Calculations with PBEsol in VASP are run on one candidate at a time to find which of 10 crystals that contain lanthanum has a formation energy of -2.84 eV/atom, within 0.10 eV/atom.

Known values of mean atomic mass for all candidates are as follows.

| candidate | structure | mean atomic mass (u) |
|---|---|---|
| LaY3O6 | P3m1 | 50 |
| RbLaSi4 | C222_1 | 56 |
| LaSc3S6 | Imm2 | 47 |
| CsLaTi2Te6 | P-6m2 | 113 |
| CaLa2ZrO6 | P2_1/c | 51 |
| La4Te2SO3 | C222 | 89 |
| YbLaAl2O6 | P-3m1 | 46 |
| La2ScInO6 | R3 | 53 |
| La3Rh2 | R-3 | 125 |
| LaNbS4 | I4_1/a | 60 |

Earlier results for crystals that contain lanthanum show that those with a higher mean atomic mass mostly have a higher formation energy, which guides the choice.

The first candidate is YbLaAl2O6, with a formation energy of -3.28 eV/atom.

As the value is below the target, RbLaSi4 is chosen next for its higher mean atomic mass of 56 u. It yields -0.21 eV/atom.

Drawing a straight line through the last two points gives a mean atomic mass of roughly 47 u. Nearest among the rest is LaSc3S6 (47 u), yielding -1.91 eV/atom.

Search closed without a match. On the results so far and the rule guiding the search, the wanted crystal should have a mean atomic mass between 46 u and 47 u, but none of the untried candidates falls within that range. The nearest result was that of YbLaAl2O6, at -3.28 eV/atom.